The question is simple to state: what pressure gives Hf2Ge (I4/mcm) a basal-plane product of resistivity and mean free path of 27.39 ×10⁻¹⁶ Ω m², to within 0.09 ×10⁻¹⁶ Ω m²? Calculations with PBEsol in the unnamed plane-wave code provide the answer. The settings at which I am able to carry out runs are 0, 3, 6 and 9 GPa.

I start with a run at 6 GPa and obtain 25.79 ×10⁻¹⁶ Ω m². Since the result lies below the target and one run says nothing about the direction, I add a run at 9 GPa, which gives 25.57 ×10⁻¹⁶ Ω m².

Since the last step took me further from the target, the next run is at 3 GPa, on the other side. It yields 26.84 ×10⁻¹⁶ Ω m². A linear estimate based on the last two runs gives about 0.4 GPa. Since 0 GPa is the nearest setting available, I run it and find 27.33 ×10⁻¹⁶ Ω m². The result is close enough to the target, so I end the search after four runs.